The aim is to find, among 12 crystals that contain arsenic, one with a formation energy of 0.05 eV/atom (tolerance 0.01 eV/atom). Each candidate is calculated in turn with N12 in VASP 6.6.1. For guidance, the known mean atomic mass of every candidate is listed below.

| candidate | structure | mean atomic mass (u) |
|---|---|---|
| Ga2In2AsP3 | Pmm2 | 67 |
| CdGeAs2 | I-42d | 84 |
| MgGeAs2 | I-42d | 62 |
| Zn2Pb2As3P | C2 | 100 |
| ZnGeAs2 | I-42d | 72 |
| Ga2In2Sb3As | Pmm2 | 101 |
| Al3SbAs2 | Imm2 | 59 |
| In6Sb3As2P | Cm | 103 |
| AlGaInAs3 | P3m1 | 73 |
| Ga2In2Bi3As | Pmm2 | 134 |
| GaAs | wurtzite | 72 |
| GaAs | NiAs type | 72 |

In crystals that contain arsenic, the mean atomic mass and formation energy have mostly moved together in earlier results: a higher mean atomic mass, a higher formation energy. That is used to pick the next candidate.

I started with Ga2In2AsP3. Result: -0.27 eV/atom.

Since the value is too low, a higher mean atomic mass is needed. Ga2In2Bi3As, with 134 u, gives 0.05 eV/atom.

This crystal meets the target within the tolerance. Total: two runs.